The volume per atom of Sr2TiO4 (I4/mmm) is to be brought to 13.60 Å³, within 0.04 Å³, by choosing the biaxial strain in the (110) plane. PET-OMat-S calculations in UPET 0.3.1 are used. Calculations are available only at -2, -1, 0, +1 and +2 %.

The search starts at 0 %. This gives 13.95 Å³. So far the value was too high. The search moved to -1 % because stretching a crystal usually gives it more volume. This run gave 13.76 Å³.

A linear estimate from the last two runs puts the target near -1.8 %. The closest setting is -2 %, which gives 13.58 Å³. This is close enough to the target. The search took three runs in all.